# Pressure and the density of TaNbN2 (Pmm2)

This search looked for the pressure that brought the density of TaNbN2 (Pmm2) to 11.699 g/cm³, within 0.020 g/cm³, using PET-OMat-S calculations in UPET 0.3.1. Runs were possible only at 0, 5, 10 and 15 GPa.

A first run was made at 0 GPa, giving 11.358 g/cm³. The last value was too low. The next setting, 5 GPa, was taken from the side indicated by the fact that pressure raises the density, and the run gave 11.526 g/cm³. The straight line through the two latest points met the target at about 10.1 GPa. At 10 GPa, the nearest available setting, the result was 11.686 g/cm³. The result matched the target of 11.699 g/cm³ within the tolerance, and no further runs were made.